Among 13 crystals that contain aluminium, which one has a shear modulus of 43 GPa? The tolerance is 3 GPa. Candidates are calculated one after another with MACE-MPA-0+D3(BJ) in MACE. For each candidate, the volume per atom is already available from earlier calculations. These values are collected in the following table.

```
candidate      structure  volume per atom (Å³)
AlIn7N8               Cm                14.991
LaAl2GaO6             R3                10.492
AlIn2AsP2           P3m1                24.574
AlGaSeS             P3m1                23.308
GaAlAs2           Pmn2_1                22.814
Al3Ga5In2N10          Pm                 9.734
InAlN2            Pmn2_1                12.714
AlGaCu2Te2Se2         C2                24.228
Al2GaInSb4         P-4m2                30.196
AlNO4             P3_121                10.028
Al2GaInSb4          Pmm2                30.162
AlGa4P5            I-4m2                20.221
Al8Te2Se3S3         P3m1                24.945
```

The choice of candidates follows a trend seen in earlier results for crystals that contain aluminium. In these, a larger volume per atom usually comes with a lower shear modulus.

We start with Al8Te2Se3S3. The calculation gives 14 GPa. The target is higher than this result. A candidate with a smaller volume per atom is therefore chosen. AlGa4P5, at 20.221 Å³, gives 41 GPa. This crystal meets the requirement. The search ends after two runs.